This search looks for the biaxial strain in its plane at which the maximum zone-centre phonon frequency without LO shift of ZnIn2S4 (single layer) comes to 357.2 cm⁻¹, to within 0.9 cm⁻¹. PBE calculations, run in VASP. The grid of settings is fixed at -2.4, -1.2, 0, +1.2 and +2.4 %, so every run has to use one of these.

The starting run, at +1.2 %, yields 351.6 cm⁻¹. Below target. One run does not show which way to go, so +2.4 % is tried next: 349.9 cm⁻¹. Straight-line estimate: −2.8 %. Next run at −2.4 %, the nearest available, returns 367.4 cm⁻¹.

Drawing a line through the last two results gives about +0.4 %. At 0 % the result is 353.7 cm⁻¹. The target lies between the results at −2.4 % and 0 %. Next run at −1.2 %: 357.7 cm⁻¹. Close enough to the target of 357.2 cm⁻¹. Search finished. Interpolated setting for exactly 357.2 cm⁻¹: about −1.05 %.